Setting the share of Ga replaced by Al to hit a target lattice parameter a for Ga2TeSe (P-6m2)

The lattice parameter a of Ga2TeSe (P-6m2) should come to 3.9342 Å, within 0.0020 Å. I searched for the share of Ga replaced by Al that does this, using PBE+D3(BJ) in the unnamed plane-wave code. Keep in mind that the settings are limited to 0, 25, 50, 75 and 100 %.

The starting point was 100 %, which gave 3.9013 Å. The first run used a setting at one end of the range, and its value was too low. So only settings on one side are left. Next I tried 50 %. It gives 3.9163 Å. Right direction, not far enough. I moved on to 25 %, and got 3.9223 Å. The value moved the right way but didn't get there. So I pushed on to 0 %, which gave 3.9339 Å. This lies within the tolerance of the target. The search took four runs.